Selecting one of the crystals that contain aluminium by its Young's modulus

Which of 10 crystals that contain aluminium has a Young's modulus of 88.0 GPa, within 6.0 GPa? The Young's modulus is calculated one candidate at a time with PET-OMAD-S in UPET.

Earlier calculations provide the formation energy for all candidates. They are listed here.

| candidate | structure | formation energy (eV/atom) |
|---|---|---|
| Ti2AlPt2As | Pmn2_1 | −0.81 |
| Al5B2As7 | R3m | −0.14 |
| Al5GaPN5 | P3m1 | −1.13 |
| ScAlGaBP4 | P1 | −0.38 |
| Al2GaAs2P | P3m1 | −0.43 |
| AlGaIn3Sb5 | Cm | −0.09 |
| AlGa3Sb2As2 | Cmm2 | −0.21 |
| Al5AuW2 | P4/mmm | −0.07 |
| ZnAlPS | R3m | −0.71 |
| Sc8AlInN10 | R-3m | −1.77 |

Among crystals that contain aluminium, earlier results link a higher formation energy to a lower Young's modulus in most cases. We use this to choose.

First candidate: ZnAlPS. Result: 101.6 GPa.

To bring the value down, a crystal with a higher formation energy is chosen. This is Al2GaAs2P (−0.43 eV/atom), which gives 97.0 GPa.

The result exceeds the target. We move to ScAlGaBP4, with a higher formation energy of −0.38 eV/atom, and get 75.2 GPa.

Result: none found. The search rule and the data collected place the formation energy of the wanted crystal between −0.43 eV/atom and −0.38 eV/atom. Every candidate not yet tried lies outside this range. The closest value was Al2GaAs2P's, at 97.0 GPa.